Which of 11 crystals of three elements has an effective hole mass of 0.5 mₑ, to within 0.1 mₑ? Candidates are calculated one after another with LDA in Quantum ESPRESSO 7.5. Relaxation of the crystal structures had been carried out beforehand with r2SCAN.

The table below shows the minimum direct gap of each candidate, as obtained in earlier calculations.

```
candidate	minimum direct gap (eV)
ScIn3N4 (P3m1)	0.548
CsTlF3 (Fm-3m)	2.558
TaSbO5 (P2/m)	1.539
Hf3SiO8 (Immm)	2.686
TiSiO4 (P-3m1)	3.232
Y2H2C (I-4m2)	1.235
TlGeI3 (R3m)	0.970
ZrSnO3 (P4mm)	2.107
Ag2GeS3 (Cmc2_1)	0.572
ScTaO4 (I-4m2)	2.976
Zn5SeS4 (I-4m2)	1.625
```

In earlier results for crystals of three elements, those with a larger minimum direct gap have, for the most part, a larger effective hole mass. The selection of candidates takes this into account. The initial calculation, for ScIn3N4, returns 0.3 mₑ. This lies below the target. With its larger minimum direct gap of 0.970 eV, TlGeI3 is calculated next and gives 0.2 mₑ. The result for TlGeI3 runs against the expected trend, moving away from the target. The minimum direct gap therefore offers only partial guidance, and the search continues. With the value too low, TaSbO5 is chosen next for its larger minimum direct gap of 1.539 eV. The calculation returns 1.5 mₑ. A straight line through the last two results puts the target at a minimum direct gap of about 1.101 eV. Among the remaining candidates, Y2H2C comes nearest, with 1.235 eV, and it gives 0.5 mₑ. The result is within the tolerance, and the search ends with this crystal.